Task: among 9 crystals of space group I4/m, find one whose formation energy is −0.526 eV/atom, within 0.080 eV/atom. Candidates are computed one after another. We use LDA in CP2K 2026.2.

Below, each candidate appears with its known mean atomic mass.

| candidate | mean atomic mass (u) |
|---|---|
| YSc4N5 | 34 |
| YIn4N5 | 62 |
| B2Te5 | 94 |
| Mg5TeS4 | 38 |
| CoNi4Si10 | 38 |
| Pb5TeS4 | 129 |
| PbTiO3 | 61 |
| In2Te5 | 124 |
| Sn5TeS4 | 85 |

The choice rests on earlier results for crystals of space group I4/m. There, a higher mean atomic mass mostly comes with a higher formation energy.

We start with Mg5TeS4. The result is −1.319 eV/atom.

The value falls short of the target. We pick a higher mean atomic mass. PbTiO3 has 61 u and yields −2.577 eV/atom.

PbTiO3 breaks the rule of thumb. Its result moved away from the target. The mean atomic mass does not settle the matter alone. We keep searching. We are below the target, so we move to a higher mean atomic mass and take Pb5TeS4 (129 u). The result is −0.529 eV/atom.

This crystal meets the target of −0.526 eV/atom. The search stops here.